This part of the data set records a search for the biaxial strain in the (0001) plane that brings the volume per atom of Al3GaS6 (R3) to 18.03 Å³, to within 0.03 Å³, using calculations with PET-OMat-S in UPET. Calculations in this data set can be run only at -0.8, 0, +0.8 and +1.6 %, and no intermediate settings are available.

The first run, at 0 %, gives 17.83 Å³. The value so far was too low, and since stretching a crystal usually gives it more volume, the search moved to +1.6 %, which gave 18.22 Å³. According to a linear estimate based on the last two runs, the target is reached at about +0.82 %. The nearest available setting is +0.8 %, where the result is 18.02 Å³. With this the search was complete, since the result is within the tolerance.